r2SCAN calculations in VASP 6.6.1 are used to find the strain along [001] under uniaxial stress at which the band gap of WO3 (Cmcm) equals 1.42 eV to within 0.03 eV. Runs are available at 0, +1.2, +2.4 and +3.6 % and at no other settings.

The first run, at 0 %, gives 1.70 eV. With the first run at a limit of the range and its value too high, the remaining choices all lie on one side. The run at +1.2 % yields 1.52 eV.

At +2.4 %, the available setting closest to the linear estimate of +1.9 % from the last two runs, the result is 1.36 eV. Since +1.2 % and +2.4 % are neighbours among the available settings and the target of 1.42 eV lies between their results, there is nothing further to try. Neither result is within the tolerance. The nearer one belongs to +2.4 %, at 1.36 eV. Interpolating linearly between them, the target would be met at roughly +2.0 %.